Using the unnamed code with r2SCAN, we vary the share of Lu replaced by Sc for Lu8Te (P-62m) until its volume per atom comes to 27.122 Å³, within 0.200 Å³. Calculations can be done at 0, 37.5, 62.5, 87.5 and 100 % only, which sets the resolution of the answer.

The first run, at 87.5 %, gives 24.864 Å³. This is too low, and one run does not show which way to go. A second run at 62.5 % gives 25.911 Å³. Drawing a straight line through the last two points gives about 34 %. The nearest setting we can use, 37.5 %, yields 27.002 Å³. With this, the target is met and the search is complete.